## Picking one of the crystals of two elements by its mean nearest-neighbour distance

Using WC in SIESTA, the mean nearest-neighbour distance of 13 crystals of two elements is calculated one at a time until one comes to 2.3880 Å, within 0.0500 Å. The mean atomic mass of each candidate is already known and is listed below.

```
candidate	structure	mean atomic mass (u)
ZrSi	Cmmm	59.7
MgO2	Pa-3	18.8
YTl	CsCl type	146.6
AgCl	rock salt	71.7
HfSn	R-3m	148.6
Ni2Ge	P6_3/mmc	63.3
MnCo2	CdI2 type	57.6
SnSe	rock salt	98.8
CuPd	CsCl type	85.0
TaRu	P4/mmm	141.0
NiCu3	I4/mmm	62.3
NiB	Cmcm	34.8
Ti3Ag5	Amm2	85.4
```

What helps here is that, for crystals of two elements, earlier results show a higher mean atomic mass mostly going with a larger mean nearest-neighbour distance. I picked candidates on that basis.

First came NiB. Its mean nearest-neighbour distance came out at 1.9371 Å.

The result lies below the target. The next candidate was CuPd, with a higher mean atomic mass of 85.0 u, and it gave 2.5636 Å.

A straight line through the last two results puts the target at a mean atomic mass of about 70.9 u. Of the candidates left, AgCl comes nearest, at 71.7 u, and it gave 2.7382 Å.

Here the rule of thumb failed: AgCl moved the result away from the target. Other things besides the mean atomic mass play a part, and the search went on. Since the result is above the target, I moved to a lower mean atomic mass and took MnCo2 (57.6 u), which gave 2.4048 Å.

Since that is close enough to 2.3880 Å, this crystal is the one the search was meant to find, and the search ends after four runs.